Among 13 films with (100) faces, one is sought whose ionisation energy equals 4.7 eV within 0.2 eV. The candidates are calculated one after the other with PBEsol in SIESTA 5.4.2. For each candidate, the band gap has already been calculated. The values are as follows.

```
candidate       crystal structure              film  band gap (eV)
BaSrZr2O6(100)              I-42m            11.6 Å           3.43
AlGa2P3(100)                I-4m2             3.9 Å           1.99
NaCuSe(100)                P4/nmm             6.0 Å           0.54
MgTa2O6(100)             P4_2/mnm             7.1 Å           3.08
MgF2(100)                  rutile             6.9 Å           6.25
Pb5Te2Se3(100)               C2/m            12.7 Å           1.01
Al2GaAsP2(100)               Imm2            11.7 Å           1.04
Si2Ge3Sn(100)               I-4m2   4.0 Å, H-capped           1.49
ZrHfO4(100)                  P2_1             5.0 Å           3.33
SnO2(100)                    Pbcn             9.6 Å           0.87
YClO(100)                  P4/nmm             3.9 Å           5.23
SiGeO4(100)               P-42_1m             4.3 Å           3.14
SiGeSn(100)                  C2/m  12.4 Å, H-capped           0.46
```

Among films with (100) faces, a larger band gap has in earlier results mostly gone with a higher ionisation energy, and the search is guided accordingly.

Starting with BaSrZr2O6(100), the calculated ionisation energy is 5.5 eV. Since the value is too high, a candidate with a smaller band gap is chosen, namely MgTa2O6(100) (3.08 eV). The calculation gives 7.9 eV. Against the rule of thumb, the result for MgTa2O6(100) lies further from the target. Evidently the band gap does not account for everything, and the search goes on. As the value exceeds the target, the next candidate should have a smaller band gap. This is SiGeSn(100), at 0.46 eV, which gives 4.4 eV. The last two results suggest, by a linear estimate, a band gap of about 0.68 eV. NaCuSe(100) is closest among those left, at 0.54 eV. It yields 3.5 eV. For NaCuSe(100), the result moved in the wrong direction, which shows that the band gap is not the sole guide. The search is continued. Since the value is too low, a candidate with a larger band gap is chosen, namely AlGa2P3(100) (1.99 eV). The calculation gives 5.7 eV. The last two results, joined by a straight line, point to a band gap of about 1.33 eV. The nearest candidate left is Si2Ge3Sn(100) (1.49 eV), which gives 4.6 eV. The search is thus complete: this crystal meets the requirement within the tolerance.